# Looking among films with (100) faces for one with the wanted net spin moment per atom

Which of these 9 films with (100) faces has a net spin moment per atom of 1.1 μB, within 0.1 μB? To find out, I calculate the net spin moment per atom for one candidate at a time with optB88-vdW in SIESTA. The relaxation of the structures was done separately, with PBEsol, before these calculations. We already have the density of states near the Fermi level of each candidate from earlier calculations. I have listed them here:

\begin{tabular}{lrrr}
\hline
candidate & crystal structure & film & DOS within 0.2 eV of the Fermi level (states/eV per atom) \\
\hline
CoRuSi2(100) & P2\_1 & 9.1 Å & 0.48 \\
Co4NiPt2(100) & C2/m & 12.7 Å & 1.24 \\
Ti2V2CN(100) & C2/m & 10.2 Å & 0.77 \\
CoNiCu(100) & Imm2 & 6.2 Å & 1.32 \\
CoPdGe(100) & P4/nmm & 7.1 Å & 1.07 \\
LaYFe2Si2(100) & – & 8 Å, Y at the surface & 0.80 \\
TiCrO4(100) & Cmmm & 6.4 Å & 0.40 \\
ZrFe2Si2(100) & I4/mmm & 5.7 Å & 1.07 \\
CoPd(100) & Pmmn & 7.9 Å & 1.10 \\
\hline
\end{tabular}

What helps here is that, for films with (100) faces, earlier results show a higher density of states near the Fermi level mostly going with a larger net spin moment per atom. I picked candidates on that basis. Starting with LaYFe2Si2(100), the result was 0.4 μB. The value is too low, so the next choice was Co4NiPt2(100), whose density of states near the Fermi level is higher at 1.24 states/eV per atom. It came out at 1.2 μB. That matches the target of 1.1 μB within the tolerance, so this is the crystal I was looking for. It took two runs to find it.